At which biaxial strain in the (0001) plane would the band gap of MgZnO2 (R3m) come to 1.587 eV, within 0.004 eV? We answered this with LDA runs in CP2K. The search was limited to the settings for which runs were possible, namely -2, -1, 0, +1 and +2 %.

Starting at -1 %, we obtained 1.573 eV. As the value was too low and the direction unclear, we made a second run at 0 %. The result was 1.553 eV.

Following a straight line through the previous two runs to about -1.7 %, we ran at the nearest setting, -2 %, and obtained 1.586 eV. It was within the tolerance, so the search stopped there.

The following table records each run in the sequence in which it was performed.

```
strain (%)  band gap (eV)
-1                  1.573
0                   1.553
-2                  1.586
```